## The volume per atom of SiSnC2 (P6_3mc) as a function of the strain along [11-20] under uniaxial stress

To find the strain along [11-20] under uniaxial stress that brings the volume per atom of SiSnC2 (P6_3mc) to 13.197 Å³ within 0.010 Å³, a series of SevenNet-l3i5 calculations was run in SevenNet. Calculations are, however, available only at -1.5, -0.75, 0, +0.75 and +1.5 %, so the answer must be drawn from these settings alone.

A first calculation at +1.5 % produces 13.329 Å³. It is known that stretching a crystal usually gives it more volume. As the result obtained so far is too high, the search moves accordingly to 0 %, where the value is 13.228 Å³.

Taking the last two results to lie on a straight line gives an estimate of about -0.46 %, and the run is made at the nearest available setting, -0.75 %. It gives 13.178 Å³. No setting meets the requirement. The target of 13.197 Å³ lies between the results for -0.75 % and 0 %, which are neighbouring settings, but neither result is within the tolerance. The closer of the two is -0.75 %, with 13.178 Å³. Linear interpolation between them reaches the target at about -0.47 %.

The calculations just described are summarised, run by run and in the order performed, in the following table.

```
strain (%),volume per atom (Å³)
1.5,13.329
0,13.228
-0.75,13.178
```